Searching crystals that contain oxygen for a target maximum instantaneous d-shell moment

This search looks for a maximum instantaneous d-shell moment of 1.24 μB, within 0.20 μB, among 15 crystals that contain oxygen. Each candidate is calculated in turn with PBEsol+DMFT in w2dynamics. The geometries come from an earlier relaxation with r2SCAN. DMFT describes the paramagnet at 600 K. The table gives the maximum lasting d-shell moment of the candidates, taken from earlier calculations.

| candidate | structure | max. lasting moment of a d shell (μB) |
|---|---|---|
| SrCu3O4 | Cmmm | 0.47 |
| NiCuO2 | I4_122 | 1.80 |
| VO2 | Pnma | 0.70 |
| ZrHf4Ti3O4 | Cm | 0.10 |
| RuGeO4 | Cmmm | 1.70 |
| BaSrCuO3 | Pmmm | 0.29 |
| BaSrTiNbO6 | F-43m | 0.14 |
| PdRhO2 | R-3m | 0.09 |
| LaCuO3 | cubic perovskite | 0.09 |
| TaFePb2O6 | Pmm2 | 4.67 |
| Ba2TaFeO6 | Fm-3m | 4.72 |
| Sr4TiRuO8 | Cmmm | 1.65 |
| MgZrTiO5 | Cmc2_1 | 0.00 |
| V2WO6 | P4_2/mnm | 1.91 |
| CrIn2TeO8 | Cmmm | 2.03 |

Earlier results for crystals that contain oxygen show that a larger maximum lasting d-shell moment mostly goes with a larger maximum instantaneous d-shell moment. This trend guides the choice of candidates. The first candidate is Ba2TaFeO6. Its maximum instantaneous d-shell moment comes out as 4.74 μB. The result is too high. We therefore pick a crystal with a smaller maximum lasting d-shell moment: BaSrTiNbO6, at 0.14 μB. It gives 1.43 μB. With this result inside the tolerance, the search identifies this crystal and stops.